## Which of the crystals that contain chromium has the maximum zone-centre phonon frequency without LO shift we want

Calculations with rev-vdW-DF2 in VASP, made one candidate at a time, are used to find which of 10 crystals that contain chromium reaches a maximum zone-centre phonon frequency without LO shift of 376.96 cm⁻¹, within 8.00 cm⁻¹. The volume per atom of every candidate is known from earlier calculations and is listed here.

| candidate | structure | volume per atom (Å³) |
|---|---|---|
| Cr2Br3Cl3 | R3 | 24.1 |
| CrSe2 | P6_3/mmc | 18.8 |
| CrCuTe2 | P-4m2 | 24.4 |
| CrBr2 | rutile | 25.6 |
| CrSBr | Pmmn | 22.0 |
| CrMoSe4 | P-6m2 | 19.7 |
| CrCoS2Br2 | P2_1/m | 20.8 |
| CrMoS4 | P-6m2 | 17.0 |
| TaCrS4 | P-6m2 | 17.7 |
| CrWSe4 | P-6m2 | 19.7 |

Earlier results for crystals that contain chromium show that those with a larger volume per atom mostly have a lower maximum zone-centre phonon frequency without LO shift, which helps to guide the choice.

Beginning with CrCuTe2, we obtain a maximum zone-centre phonon frequency without LO shift of 250.36 cm⁻¹.

The last result is too low. Going to a smaller volume per atom means CrMoSe4, with 19.7 Å³, and its result is 384.81 cm⁻¹.

This crystal is the one the search set out to find.